Finding a target defect formation energy among point defects in crystals that contain lead

Starting from 10 point defects in crystals that contain lead, candidates were calculated one by one with PBE in VASP to find one with a defect formation energy of 2.14 eV, within 0.30 eV. Earlier calculations had already given the outward shift of the neighbours for every candidate, as shown in the following table.

```
candidate  crystal structure                                                     defect  mean outward shift of neighbours (Å)
Re2PbO6                 R-3m                  O vacancy (site 2 of 3), cell of 26 atoms                                   0.0
MgPb2Se2S              P-3m1                                S vacancy, cell of 23 atoms                                  -0.1
SnPb2SeS2               P3m1  S-on-Pb antisite (next to 3 S and 3 Se), cell of 24 atoms                                   0.0
Pb2SeS                  R-3m                         S-on-Se antisite, cell of 28 atoms                                  -0.1
TiPbSb2                  R3m                        Ti-on-Pb antisite, cell of 28 atoms                                  -0.4
SnPbTeSe2                  –                 Se-on-Te antisite, sheet, cell of 35 atoms                                  -0.1
BaPbSO6                F-43m                               Ba vacancy, cell of 35 atoms                                   0.2
PbTiO3                  P4mm                  O vacancy (1-fold site), cell of 29 atoms                                   0.1
MgPbC2N4                C2/m                               Mg vacancy, cell of 31 atoms                                   0.3
SrTi2PbO6               Pmm2                               Ti vacancy, cell of 29 atoms                                   0.3
```

For point defects in crystals that contain lead, earlier results indicated that the defect formation energy is mostly higher where the outward shift of the neighbours is larger. This was used to pick candidates.

The first calculation, for the Ti vacancy in SrTi2PbO6, gave a defect formation energy of 13.15 eV. The result was above the target, and the next candidate was chosen with a smaller outward shift of the neighbours. This was the S vacancy in MgPb2Se2S (-0.1 Å), which gave 2.04 eV. This crystal met the target of 2.14 eV and was therefore the one sought.